### Locating the pressure at which FePt3 (P4/mmm) reaches a set lattice parameter c

Using LAMMPS with MEAM, we vary the pressure for FePt3 (P4/mmm) until its lattice parameter c comes to 3.8299 Å, within 0.0010 Å. We can run the calculation at 0, 1.5, 3, 4.5 and 6 GPa, but not at any other setting.

A first run at 6 GPa yields 3.8164 Å. The current result is too low, and pressure usually shortens the lattice parameters. The search accordingly continues with 3 GPa and obtains 3.8298 Å. The result is close enough to 3.8299 Å, and no further runs are needed.